**Searching crystals of space group Cmcm for a target formation energy**

Calculations with MACE at the MACE-MPA-0 level are applied to 12 crystals of space group Cmcm, one at a time, to find a crystal whose formation energy is -0.300 eV/atom within 0.060 eV/atom.

The mean nearest-neighbour distance of each candidate is known from earlier calculations and is listed in the following table.

| candidate | mean nearest-neighbour distance (Å) |
|---|---|
| CaSb2 | 3.15 |
| ZrGe2 | 2.70 |
| SrBeO2 | 1.91 |
| BaSi | 2.95 |
| AgBi2 | 3.09 |
| BaZnSO | 2.32 |
| BaTe2O6 | 2.04 |
| ZrAl | 2.74 |
| CaTe4S | 2.70 |
| CaSi | 2.77 |
| SrCuSeO | 2.18 |
| Ti3Sn | 2.90 |

The choice of candidates was guided by earlier results for crystals of space group Cmcm, in which a larger mean nearest-neighbour distance is mostly accompanied by a higher formation energy.

1. Beginning with ZrAl, one obtains a formation energy of -0.474 eV/atom.
2. As the result falls short of the target, the search turns to a crystal with a larger mean nearest-neighbour distance, namely CaSi (2.77 Å), and obtains -0.549 eV/atom.
3. With CaSi the search moves away from the target, which indicates that the mean nearest-neighbour distance alone does not decide the outcome. Because the last value is too low, Ti3Sn is chosen next for its larger mean nearest-neighbour distance of 2.90 Å, yielding -0.308 eV/atom.

The crystal thus satisfies the requirement, and the search concluded after three runs.